For Y2ScAlN4 (R3m), I searched for the shear strain between [1-100] and [11-20] that sets its mean nearest-neighbour distance to 2.2433 Å, within 0.0020 Å, using PBEsol in VASP. I could only run the calculations at 0, +1.5, +3 and +4.5 %, so the answer has to come from those settings.

At 0 %, the result is 2.2681 Å. At the edge of the available range, the first setting gives a value above the target. The search is thus restricted to one side. Setting +1.5 % is tried next and yields 2.2555 Å.

The linear estimate from the last two runs is about +3.0 %. The nearest setting I can use is +3 %, which gives 2.2430 Å. Since this is within the tolerance, there was no need for another run.